It is to be determined at which strain along [001] under uniaxial stress a volume per atom of 19.512 Å³ ± 0.020 Å³ is obtained for NbCu3S4 (P-43m). LDA calculations are run in SIESTA 5.4.2 for this. No settings other than -1, 0, +1 and +2 % are accessible for the runs.

A starting run at +2 % yields 19.660 Å³. It is known that stretching a crystal usually gives it more volume. With the current value too high, the search was therefore moved to +1 %, which gave 19.513 Å³. Since the tolerance is satisfied, the search stops at this point, after two runs.